## Selecting from crystals of space group P4/mmm by density

Among 16 crystals of space group P4/mmm, we look for a density of 18.937 g/cm³, allowing 0.500 g/cm³. Candidates are calculated one after another with r2SCAN in the unnamed plane-wave code. Each candidate's mean atomic mass is already available, as shown below.

```
candidate,mean atomic mass (u)
CaHf2PbO6,70
TiAlCu2,50
TiIr2W,154
ZnCdCu2O4,46
ZrNbPb2O6,69
AgPt5,181
RbCa2Nb3O10,38
SrCaGe2O6,37
ZrWC2,75
Y2Ga8Co,72
TiAl2W,71
Li2ClF,17
Al2Pt9Ge,157
LuTi2BiO6,58
TaAl5CuW,70
NbCu2Ir,103
```

Among crystals of space group P4/mmm, a higher mean atomic mass has mostly gone with a higher density in earlier results. We use this to pick candidates.

Starting with ZnCdCu2O4, we obtain a density of 7.321 g/cm³. The value is too low, and Al2Pt9Ge, having a higher mean atomic mass of 157 u, is therefore examined. It gives 17.528 g/cm³. Fitting a straight line to the last two results gives a mean atomic mass near 172 u. Running AgPt5, at 181 u, yields 19.246 g/cm³. This crystal fits the search, and no further candidates need to be checked.